## Hafnium-doped crystals with a desired maximum gap near the Fermi level

This search identifies, among 11 hafnium-doped crystals, a crystal whose maximum gap near the Fermi level equals 1.16 eV within 0.09 eV, calculating one candidate at a time (HSE06, the unnamed code). Previously calculated distances to the site's neighbours of the candidates are given below.

| candidate | crystal structure | defect | mean distance to neighbours (Å) |
|---|---|---|---|
| MgBi2O6 | P4_2/mnm | Hf-doped, cell of 36 atoms | 2.083 |
| CaTa4O11 | P6_322 | Hf-doped, cell of 32 atoms | 2.073 |
| ZnCuAgSnSe4 | I-4 | Hf-doped, cell of 32 atoms | 2.533 |
| TaBiO4 | P-1 | Hf-doped, cell of 24 atoms | 2.090 |
| Sc2Se3 | R-3 | Hf-doped, cell of 40 atoms | 2.700 |
| Cu2ZnSnS4 | I-42m | Hf-doped, cell of 32 atoms | 2.407 |
| LaVO4 | P2_1/c | Hf-doped, cell of 24 atoms | 1.984 |
| Y3TaO7 | Cmcm | Hf-doped, cell of 44 atoms | 2.306 |
| Cu2ZnSnSe4 | I-42m | Hf-doped, cell of 40 atoms | 2.535 |
| ZnWO4 | P2/c | Hf-doped, cell of 24 atoms | 2.088 |
| YP5 | P2_1/m | Hf-doped, cell of 36 atoms | 2.826 |

Earlier results show that hafnium-doped crystals with a larger distance to the site's neighbours mostly have a smaller maximum gap near the Fermi level. The selection follows this trend. First, Hf-doped Cu2ZnSnS4 is calculated: 1.50 eV. Too high. A larger distance to the site's neighbours is needed, so Hf-doped ZnCuAgSnSe4 (distance to the site's neighbours 2.533 Å) is calculated, giving 1.17 eV. The search stops here: this is the crystal sought.